Finding the biaxial strain in the (001) plane that gives CoPb2TeO6 (Fm-3m) a target density

We determine, through calculations with PET-OMat-S in UPET, the biaxial strain in the (001) plane at which the density of CoPb2TeO6 (Fm-3m) equals 8.59 g/cm³ within 0.02 g/cm³. Only the settings 0, +1, +2 and +3 % were available for the calculations, and any answer must be drawn from them.

The first run, at 0 %, gives 8.71 g/cm³. The value so far was too high. Because stretching a crystal usually lowers its density, the next run used +1 %, which gave 8.64 g/cm³. The straight line through the two latest points crosses the target at about +1.7 %, and the nearest available setting, +2 %, yields 8.56 g/cm³. The search ended without a match. The target of 8.59 g/cm³ lies between the results for +1 % and +2 %, which are adjacent among the available settings, yet both miss it by more than the tolerance. The nearest result is 8.56 g/cm³, for +2 %, and linear interpolation places the target at about +1.6 %.

The table below lists every run described above, in the order in which it was made.

| strain (%) | density (g/cm³) |
|---|---|
| 0 | 8.71 |
| 1 | 8.64 |
| 2 | 8.56 |